# Tuning the c-axis lattice thermal conductivity at 300 K of LiScS2 (R-3m) by pressure

The c-axis lattice thermal conductivity at 300 K of LiScS2 (R-3m) is to be brought to 5.25 W/(m K), within 0.20 W/(m K), by choosing the pressure. The calculations use UPET with PET-OMat-S. Calculations can be done at 0, 2, 4 and 8 GPa and at no other setting.

Starting at 4 GPa, the result is 3.20 W/(m K). With the value too low and the direction unknown after one run, the next run is at 2 GPa. It yields 2.59 W/(m K). Since the last step moved away from the target, the next run is at 8 GPa, on the opposite side, and yields 5.33 W/(m K). The result lies close enough to 5.25 W/(m K), so the search stops after three runs. Between the runs, an interpolation gives about 7.85 GPa as the setting for exactly 5.25 W/(m K).

The following table gives each of these runs in order of execution.

```json
[
  {"pressure (GPa)": 4, "c-axis lattice thermal conductivity at 300 K (W/(m K))": 3.20},
  {"pressure (GPa)": 2, "c-axis lattice thermal conductivity at 300 K (W/(m K))": 2.59},
  {"pressure (GPa)": 8, "c-axis lattice thermal conductivity at 300 K (W/(m K))": 5.33}
]
```